**Target density of GaSe (NiAs type): scan in biaxial strain in the (11-20) plane**

This section finds the biaxial strain in the (11-20) plane giving GaSe (NiAs type) a density of 5.88 g/cm³, within 0.01 g/cm³, using PET-OMAD-S calculations in UPET. Runs exist for 0, +1, +2 and +3 % only. Other settings are not covered.

Starting value: 6.01 g/cm³ at 0 %. +2 % is chosen next. The value so far is too high, and stretching a crystal usually lowers its density. The run with +2 % gives 5.88 g/cm³. This is within the tolerance, and the search ends.